# Tuning the lattice parameter a of Sr2HfSnO6 (P4/mmm) by pressure

Task: find the pressure at which Sr2HfSnO6 (P4/mmm) has a lattice parameter a of 4.125 Å ± 0.002 Å, using CHGNet 0.3.0 in the chgnet package. Only 0, 1.5, 3 and 4.5 GPa are available as settings for the runs.

We start at 0 GPa and obtain 4.138 Å. So far the result is too high, and pressure usually shortens the lattice parameters. The search therefore moves to 3 GPa and obtains 4.111 Å. The linear estimate from the last two runs is about 1.4 GPa, so the next run is at 1.5 GPa, the closest available setting: 4.125 Å. The result is close enough to 4.125 Å, and the search ends here.